Among 9 crystals of four elements, we look for one with a band gap of 1.506 eV within 0.200 eV, calculating candidates one at a time with HISS+SOC in the unnamed plane-wave code. The calculations use structures previously relaxed with HSE06. For all candidates, the mean atomic mass is known beforehand and listed below.

```
candidate           mean atomic mass (u)
CuSeCN (R3m)                       42.13
Ag2SnSeS2 (Cmc2_1)                 79.59
Lu4GeSnTe2 (I-4)                  143.30
SrAgBiSe3 (P2_1/m)                106.90
ScGa4In3O12 (C2/m)                 43.01
ScGa2InO6 (Imm2)                   39.52
Mg2ZnSe2S (Cmc2_1)                 50.67
GaCdSbSe (R3m)                     95.72
Zn4CdTeSe4 (R3m)                   81.74
```

For crystals of four elements, earlier results indicate that the band gap is mostly smaller where the mean atomic mass is higher. This guides the choice. The search begins with Zn4CdTeSe4, with a band gap of 0.643 eV. A lower mean atomic mass should raise the result, so Mg2ZnSe2S (50.67 u) is calculated next, giving 3.894 eV. A straight line through the last two results puts the target at a mean atomic mass of about 73.49 u. Of those left, Ag2SnSeS2 (79.59 u) comes nearest and gives 1.572 eV. This is within tolerance: Ag2SnSeS2 gives 1.572 eV, found in three runs.